### Finding a target band gap for SiGeO4 (P321) by varying the biaxial strain in the (0001) plane

Our question is simple to state: what biaxial strain in the (0001) plane brings the band gap of SiGeO4 (P321) to 5.96 eV, to within 0.01 eV? Calculations with HSE06@PBE in GPAW 26.7.0 will tell us. Before these calculations, the crystal structures had been relaxed with a different method, r2SCAN. Runs are available at -2.4, -1.6, -0.8 and 0 % and at no other settings.

To begin, we try 0 %. The result is 5.86 eV. The value from the first run, made at the end of the range, is too low. The remaining settings all lie on one side, so −0.8 % comes next. It yields 5.90 eV. The last step went the right way but not far enough, so we go further, to −2.4 %. This gives 5.96 eV. This is within the tolerance of the target, so the search ends here after three runs.